Finding a target band gap among crystals that contain lead

The goal is a band gap of 3.16 eV, within 0.10 eV. The candidates are 15 crystals that contain lead. We calculate them one after the other with HSE06, using the unnamed plane-wave code. The table below lists the known mean atomic mass of each candidate.

```
candidate     structure  mean atomic mass (u)
Hg3PbS4           P-43m                 117.2
Sn2Pb3Se5          R-3m                 125.4
HgPb2Te2Se       I4/mmm                 158.2
Ti3Pb2O8           C2/m                  52.8
InRuPb             Imma                 141.0
PtPb          NiAs type                 201.1
PbZrO3             Imma                  69.3
PbS         zinc blende                 119.6
HgPbTe2           P-4m2                 165.7
PbSeS            P4/mbm                 106.1
Fe2PtPb           F-43m                 128.5
BaPb3O4            I4mm                 102.9
CaHf2PbO6          Imm2                  70.0
SrCu4PbO4         I-4m2                  61.3
Pb2TeSe            Pmmn                 155.2
```

Among crystals that contain lead, the band gap is mostly smaller where the mean atomic mass is higher. This is known from earlier results. We choose candidates with it in mind.

1. First we calculate PtPb. Its band gap is 0.00 eV.
2. This falls short. We try PbSeS, with a lower mean atomic mass of 106.1 u. It gives 0.38 eV.
3. This is too low. So we pick a crystal with a lower mean atomic mass: Ti3Pb2O8, with 52.8 u. It gives 3.15 eV.

This matches the target of 3.16 eV. The search ends here.